At which biaxial strain in the (001) plane does the density of SnSiO4 (Cmmm) come to 5.736 g/cm³, within 0.007 g/cm³? I answered this with calculations using rigid-ion Morse in LAMMPS. Only -0.5, 0, +0.5 and +1 % can be used as settings.

At +0.5 %, the first calculation yields 5.751 g/cm³.

At this point the result was too high. It is known that stretching a crystal usually lowers its density, so the next run used +1 % and gave 5.714 g/cm³. No available setting meets the tolerance. The target of 5.736 g/cm³ lies between the results for +0.5 % and +1 %, which are neighbouring settings, but neither is close enough. The closer of the two is +0.5 %, with 5.751 g/cm³. A straight line between the two results reaches the target at about +0.70 %.